Our question: at what pressure does the mean nearest-neighbour distance of TiWN2 (R-3m) reach 2.1117 Å, within 0.0006 Å? We answer it with r2SCAN+rVV10 calculations in VASP 6.6.1. The available settings are 0, 1.5, 3 and 6 GPa. No values in between can be computed here.

Run one, at 6 GPa, gives 2.1059 Å. So far the value is too low. Since pressure usually brings the atoms closer together, the search moves to 1.5 GPa. That run gives 2.1151 Å. A linear estimate gives about 3.2 GPa. We pick 3 GPa, the closest available setting. The run gives 2.1120 Å. That is within the tolerance, so the search ends.